Problem: find the share of Ga replaced by In for which the mean nearest-neighbour distance of Al2Ga3Sb4As (Imm2) is 2.6027 Å, within 0.0040 Å. Method: calculations with PET-OMAD-S, carried out in UPET 0.3.1. Runs are possible at 0, 33.3, 66.7, 83.3 and 100 % and at no other setting.

At 33.3 %, the first calculation gives 2.6196 Å. Since the result is too high and one point alone does not give a direction, a second run follows at 83.3 %. The result is 2.6553 Å. A linear estimate based on the last two runs gives about 10 %. Running at the nearest setting, 0 %, yields 2.6006 Å. This is within the tolerance of the target, so the search ends here.